The aim here is to find the biaxial strain in the (111) plane at which the mean nearest-neighbour distance of MgO (rock salt) comes to 2.151 Å, within 0.003 Å. Each step is a PBE calculation run in Quantum ESPRESSO 7.5. Since calculations could be done at -2.4, -1.2, 0, +1.2 and +2.4 % only, the question must be answered among these values.

Starting at -2.4 %, we find 2.100 Å. 0 % is the next choice: the value is too low, and stretching a crystal usually moves its atoms apart. It yields 2.128 Å. Drawing a straight line through the last two results, we expect the target near +2.0 %. We therefore run at +2.4 %, the closest available setting, and obtain 2.157 Å. The target is bracketed by 0 % and +2.4 %, so we run at +1.2 % next and find 2.142 Å. The results for the adjacent settings +1.2 % and +2.4 % straddle 2.151 Å, and neither is close enough. Of the two, +2.4 % is nearer, giving 2.157 Å. Drawing a straight line between the two results, one would expect to reach the target at about +1.9 %.